Matching a target minimum direct gap within crystals of four elements

The question is which of 12 crystals of four elements reaches a minimum direct gap of 0.479 eV, within 0.100 eV. Each candidate is calculated in turn, with HSE06 in VASP. Before these calculations, the structures had been relaxed with PBE. Each candidate's mean atomic mass is already available:

```
candidate          mean atomic mass (u)
InCo3SnS2 (R-3m)                  67.78
AlInSbAs (Pm)                     84.62
CuAg2Br2Cl (P3m1)                 79.09
K3Cr2CuO8 (P-3m1)                 29.49
Sr2SnPbO6 (Fm-3m)                 59.71
YGaBN3 (P3m1)                     35.24
MgHgAsBr (P3m1)                   94.93
CsKTeCl6 (F-43m)                  56.92
Zr2HfTiS8 (P-4m2)                 55.44
ZrHfSiO6 (P3m1)                   43.75
In8Te6SeS (Cmm2)                 112.20
TaNb2VO10 (Pm)                    41.26
```

Among crystals of four elements, a higher mean atomic mass mostly goes with a smaller minimum direct gap, according to earlier results. We use this to choose the next candidate.

InCo3SnS2 is calculated first. The minimum direct gap is 0.990 eV. Above the target. Next candidate: CuAg2Br2Cl, with a higher mean atomic mass of 79.09 u. Result: 1.784 eV. This step went away from the target, although the rule of thumb said otherwise. So the mean atomic mass does not explain everything. CuAg2Br2Cl is set aside, and the search continues. Since the value is too high, I move to MgHgAsBr, whose mean atomic mass is higher at 94.93 u. The result is 0.624 eV. The last result is too high, so the search moves to a higher mean atomic mass. In8Te6SeS (112.20 u) gives 0.428 eV. This crystal meets the target. The search is complete.